Searching crystals of space group P-43m for a target Young's modulus

Which of these 10 crystals of space group P-43m has a Young's modulus of 187.80 GPa, give or take 10.00 GPa? We go through them one by one, computing the Young's modulus with GFN1-xTB in tblite.

Here is the mean nearest-neighbour distance for each candidate, taken from earlier calculations:

| candidate | mean nearest-neighbour distance (Å) |
|---|---|
| SiGe3C4 | 1.957 |
| Ag4BrCl3 | 2.638 |
| TaSi3Ge4 | 2.447 |
| AlB3P4 | 2.086 |
| SiGe4Sn3 | 2.516 |
| NaAg3I4 | 2.873 |
| Si3SnC4 | 1.945 |
| SiSn7 | 2.697 |
| CuAg3Br4 | 2.596 |
| InB3N4 | 1.720 |

We lean on earlier results for crystals of space group P-43m here, which show that those with a larger mean nearest-neighbour distance mostly have a lower Young's modulus. Our first pick is SiSn7. It comes out at 50.13 GPa. The value is too low. The next choice is therefore TaSi3Ge4, which has a smaller mean nearest-neighbour distance of 2.447 Å, and its result is 52.32 GPa. We're below the target, so we pick AlB3P4, whose mean nearest-neighbour distance of 2.086 Å is smaller. That gives 190.72 GPa. That settles it: this crystal is the one we were looking for.